PBEsol calculations in GPAW 26.7.0 are used to find the strain along [1-100] under uniaxial stress at which the band gap of AlInO3 (R3c) equals 2.456 eV to within 0.003 eV. Runs are available at -1, 0, +1 and +2 % and at no other settings.

We begin at 0 % and obtain 2.450 eV.

The result is lower than wanted. Which way to move is not yet known from one run, so the next calculation is at +1 %. It gives 2.408 eV.

Because the last step moved the result away from the target, we go the other way, to -1 %. The result is 2.464 eV.

No setting reaches the target of 2.456 eV. It lies between the results for the neighbouring settings -1 % and 0 %, but neither is within the tolerance. The closest is 0 %, with 2.450 eV. A straight line between the two results would reach the target at about -0.4 %.